Finding the biaxial strain in the (010) plane at which ZnCd2Te3 (Imm2) reaches a target density

At which biaxial strain in the (010) plane the density of ZnCd2Te3 (Imm2) comes to 6.08 g/cm³, within 0.01 g/cm³, is settled here by calculations with bond-order in LAMMPS. Within this work, runs are possible at -3, -2, -1 and 0 % and at no other settings.

A first run is made at 0 % and gives 5.88 g/cm³.

It is known that stretching a crystal usually lowers its density. With the present value too low, the next run therefore uses −1 %, which yields 5.95 g/cm³.

The last two runs, joined by a straight line, place the target at about −2.9 %. At −3 %, the nearest setting to that, the result is 6.08 g/cm³.

Since this result is close enough to the target of 6.08 g/cm³, the search ends.